Locating the pressure at which MgB2 (P6/mmm) attains a given Drude plasma energy

At what pressure does the Drude plasma energy of MgB2 (P6/mmm) reach 7.093 eV, within 0.010 eV? We answer this with PW91 calculations in VASP. Runs are limited to 0, 3, 6 and 9 GPa, and no intermediate settings are available.

The first run, at 9 GPa, gives 7.223 eV. At the extreme setting used first, the value was too high. Settings on one side are therefore the only ones left, and 6 GPa was tried next. It gave 7.159 eV.

A straight line through the last two runs reaches the target at about 2.9 GPa. The nearest available setting is 3 GPa, which gives 7.097 eV. The target value is thus reached within the tolerance, and the search ends at this point.